## Picking a crystal by electron affinity among films with (110) faces

Here's a search through 10 films with (110) faces for an electron affinity of 3.554 eV (tolerance 0.100 eV). Each electron affinity is a PBE0@PBE calculation in GPAW, done one candidate at a time. Structural relaxation was done separately, with r2SCAN, before any of these values were calculated.

These are the band gap values from earlier calculations, one per candidate:

| candidate | crystal structure | film | band gap (eV) |
|---|---|---|---|
| AgGaS2(110) | I-42d | 8.2 Å | 3.629 |
| Li3ICl2(110) | I4/mmm | 13.7 Å | 6.360 |
| HfSnO4(110) | I4_1md | 9.7 Å | 4.861 |
| GaN(110) | zinc blende | 11.1 Å | 3.458 |
| HfSnS4(110) | Imma | 5.1 Å | 2.954 |
| CaSe(110) | rock salt | 6.2 Å | 2.886 |
| Cs3AlF6(110) | Fm-3m | 9.8 Å | 7.581 |
| HfSiO4(110) | I4_1/amd | 7.0 Å | 6.863 |
| MgTe(110) | rock salt | 12.5 Å | 1.957 |
| Na2PtH6(110) | Fm-3m | 10.2 Å | 5.401 |

The earlier results for films with (110) faces point to a trend: a larger band gap mostly goes along with a smaller electron affinity. That's what guides the choice here. I started with HfSnS4(110), which gives 4.086 eV. Too high. Moving to a larger band gap, the next candidate is AgGaS2(110) (3.629 eV), which gives 3.590 eV. This crystal fits 3.554 eV, which means the search is over after two runs.